Target density of Sc3In2N5 (R-3m): search over biaxial strain in the (0001) plane

Runs with MACE-MPA-0+D3(BJ) in MACE 0.3.16 determine at which biaxial strain in the (0001) plane the density of Sc3In2N5 (R-3m) comes to 6.251 g/cm³, within 0.010 g/cm³. Runs are possible only at the following settings: -1.5, -0.75, 0, +0.75 and +1.5 %.

First run at 0 %: 6.150 g/cm³. The value so far is too low. Since stretching a crystal usually lowers its density, the next run uses -1.5 %, which gives 6.283 g/cm³. The target lies between the results at -1.5 % and 0 %, so -0.75 % is next. It gives 6.216 g/cm³. No available setting gives 6.251 g/cm³ within the tolerance. It falls between the results for -1.5 % and -0.75 %, and the closer of these is -1.5 %, with 6.283 g/cm³. Linear interpolation suggests about -1.14 %.